At what share of Ga replaced by Al does the density of Ga4GeSb2Te (I-42m) reach 4.773 g/cm³, within 0.070 g/cm³? Calculations with r2SCAN+D3(BJ) in the unnamed code were used to find out. Calculations are available only at the following settings: 0, 25, 50, 75 and 100 %.

A first calculation at 0 % yields 5.502 g/cm³. The first run sat at one end of the available settings and its value came out too high. That leaves only the settings on one side, so the next run uses 50 %, which gives 4.804 g/cm³. That is close enough to the target of 4.773 g/cm³, and the search ends.